The search covers 11 crystals of two elements, with the goal of an elastic constant C12 of 230 GPa within 8 GPa. One candidate at a time is calculated with SevenNet-0, run in SevenNet. For each candidate, the volume per atom has been computed before. The following table lists these values.

| candidate | volume per atom (Å³) |
|---|---|
| ScAg (CsCl type) | 20.45 |
| GaP (zinc blende) | 20.88 |
| Co2Rh (P-3m1) | 12.10 |
| ScPt3 (Cu3Au type) | 16.10 |
| CoSi2 (fluorite) | 12.85 |
| ZrFe2 (cubic Laves) | 14.60 |
| FePd3 (Cu3Au type) | 14.82 |
| VSi (rock salt) | 14.72 |
| Ga2O3 (R-3c) | 10.05 |
| Ge3Sn5 (P-43m) | 31.78 |
| FeB2 (P6/mmm) | 7.18 |

Earlier results for crystals of two elements show that those with a larger volume per atom mostly have a lower elastic constant C12. This trend guides the choice of the next candidate.

The first calculation, for Ge3Sn5, yields an elastic constant C12 of 34 GPa.

The result lies below the target, so the next choice is ScAg, with a smaller volume per atom of 20.45 Å³. This gives 72 GPa.

To raise the value toward the target, we move to a smaller volume per atom with Ga2O3, whose volume per atom is 10.05 Å³. Its result is 171 GPa.

Since the last result is too low, FeB2 is chosen next for its smaller volume per atom of 7.18 Å³. The calculation gives 345 GPa.

What the results and the search rule suggest is a crystal with a volume per atom from 7.18 Å³ to 10.05 Å³. No candidate that has not yet been tried lies in that interval. The search is therefore closed after four runs without a match, and the closest value reached was that of Ga2O3, at 171 GPa.